The question is at which biaxial strain in the (0001) plane the density of MgZnSe2 (P3m1) equals 4.340 g/cm³, to within 0.008 g/cm³. It is answered by PBEsol calculations carried out in Quantum ESPRESSO 7.5. Runs are available only at the following settings: -1.6, -0.8, 0, +0.8 and +1.6 %.

Starting at 0 %, the result is 4.250 g/cm³. The current result is too low. It is known that stretching a crystal usually lowers its density. Accordingly, -1.6 % is chosen next. Result: 4.337 g/cm³. This value lies within the tolerance around the target of 4.340 g/cm³, so the search stops here.